Share of Sb replaced by As as a handle on the formation energy of FeSbS (P2_1/c)

In this exercise, the share of Sb replaced by As is varied until the formation energy of FeSbS (P2_1/c) lies within 0.0040 eV/atom of -0.4099 eV/atom. The formation energy is calculated with PET-OMat-S in UPET. Keep in mind that calculations are possible at 0, 25, 50, 75 and 100 % only.

Starting at 25 %, the result is -0.3716 eV/atom. The value is too high. One run alone does not tell the direction, so we try 75 % next and get -0.4114 eV/atom. That is close enough to -0.4099 eV/atom to lie within the tolerance, so the search stops after two runs.